Which share of Se replaced by S gives ZrSe2 (CdI2 type) an elastic constant C11 of 112 GPa within 1 GPa? Calculations with rev-vdW-DF2 in VASP answer this. Calculations are available only at 0, 25, 75 and 100 %.

We start at 25 % and obtain 116 GPa. This is too high, and one run does not show which way to go. A second run at 100 % gives 135 GPa. A straight line through the last two results puts the target near 9 %. We run the nearest available setting, 0 %, and get 112 GPa. The tolerance is met, and the search concludes.